Adjusting thickness of a film with (100) faces to reach a specified density of states near the Fermi level in VNi3 (I4/mmm)

At which thickness of a film with (100) faces does the density of states near the Fermi level of VNi3 (I4/mmm) reach 1.417 states/eV per atom, within 0.020 states/eV per atom? Calculations with PBEsol in VASP 6.6.1 are used to find it. The choice of setting is restricted to 3.5, 5.2, 7 and 8.7 Å.

The first run, at 3.5 Å, gives 1.531 states/eV per atom. The value from the first run, taken at a range limit, exceeds the target. The search continues on the one open side with 5.2 Å, which gives 1.419 states/eV per atom. This is within the tolerance, and the search ends after two runs.